# Determination of the pressure that sets the lattice parameter a of CaO (rock salt)

To find the pressure giving CaO (rock salt) a lattice parameter a of 4.7226 Å (tolerance 0.0070 Å), a series of TPSS calculations was run in VASP 6.6.1. Settings other than 0, 3, 6 and 9 GPa cannot be run.

At 3 GPa, the calculated value is 4.7793 Å. The last value is too high. Because pressure usually shortens the lattice parameters, the search moves to 9 GPa. The result there is 4.7097 Å. The runs at 3 GPa and 9 GPa enclose the target. The intermediate setting 6 GPa gives 4.7427 Å. The search ends without a match. Between the adjacent settings 6 GPa and 9 GPa the result crosses the target of 4.7226 Å, yet both results lie outside the tolerance. Best result: 4.7097 Å, at 9 GPa. Estimated setting for 4.7226 Å by linear interpolation: about 7.8 GPa.